Among 10 crystals that contain germanium, we search for one with a band gap of 1.226 eV, within 0.100 eV, calculating each candidate in turn with WC in Quantum ESPRESSO. The atomic positions and cell shapes are relaxed beforehand with PBEsol.

We already know the mean atomic mass for all candidates. Here are the values.

| candidate | structure | mean atomic mass (u) |
|---|---|---|
| KGaGeO4 | P6_3 | 35.06 |
| Ge3Sn3N8 | C2 | 49.01 |
| MgScGe2 | Amm2 | 53.63 |
| Cs2GeSnBr4Cl2 | Pmmm | 84.77 |
| Cs2GePbBr6 | Fm-3m | 102.51 |
| GeO2 | P3_221 | 34.88 |
| TiGeO4 | Cmmm | 30.75 |
| CoNi3SiGe3 | Pm | 60.12 |
| Pd2SiGe | Pmn2_1 | 78.39 |
| Zr4GeO10 | I4/mmm | 39.83 |

Among crystals that contain germanium, a higher mean atomic mass mostly goes with a smaller band gap, according to earlier results. The search uses this to pick its next candidate.

1. We begin with Pd2SiGe, which gives 0.000 eV.
2. Too low. We turn to MgScGe2, whose mean atomic mass is lower at 53.63 u, and obtain 0.000 eV.
3. Since the value lies below the target, we choose TiGeO4 for its lower mean atomic mass, 30.75 u. Its result is 1.262 eV.

The result meets the target of 1.226 eV, so this crystal is the answer.